TiAl6Ru3 (Amm2): reaching a target volume per atom by varying the pressure

Target: a volume per atom of 12.8 Å³ for TiAl6Ru3 (Amm2), within 0.1 Å³. The pressure is varied. Runs use r2SCAN in VASP. Runs are available only at 0, 5, 10 and 20 GPa.

Run 1 at 0 GPa gives 14.1 Å³. The value is too high, and pressure lowers the volume per atom. So 5 GPa comes next. It gives 13.7 Å³. A straight line through the last two runs reaches the target at about 16.2 GPa. The nearest setting available is 20 GPa. It gives 12.8 Å³. That is close enough to 12.8 Å³. Search done after three runs.